## A crystal with a chosen transverse speed of sound among crystals that contain zinc

To find, among 12 crystals that contain zinc, the one with a transverse speed of sound of 2.14 km/s, within 0.04 km/s, I calculated the candidates one by one using PBEsol in CP2K 2026.2. The following table gives the mean nearest-neighbour distance of all the candidates, as found in earlier calculations.

| candidate | structure | mean nearest-neighbour distance (Å) |
|---|---|---|
| LiZnAs | half-Heusler | 2.56 |
| ZnNi3C | Pm-3m | 2.02 |
| LiZnP | half-Heusler | 2.46 |
| ZnSnN2 | P3m1 | 2.06 |
| Sr3ZnO | Pm-3m | 2.79 |
| LiZnPTe4 | I-4 | 2.56 |
| Zn3Te2Se | Imm2 | 2.52 |
| Zn2PbN2 | P-3m1 | 2.22 |
| HfZn2Ge | P4/mmm | 2.78 |
| ZnTe | zinc blende | 2.64 |
| Zn2SeO | P-4m2 | 2.18 |
| HfZn | CsCl type | 2.82 |

Since earlier results for crystals that contain zinc show that a larger mean nearest-neighbour distance mostly comes with a lower transverse speed of sound, I let this guide the choice.

My first choice was ZnSnN2, and its transverse speed of sound turned out to be 3.08 km/s. To bring the value down, the next candidate needed a larger mean nearest-neighbour distance, so I took Zn3Te2Se (2.52 Å), which gave 2.12 km/s. This is therefore the crystal the search was meant to find, reached after two runs.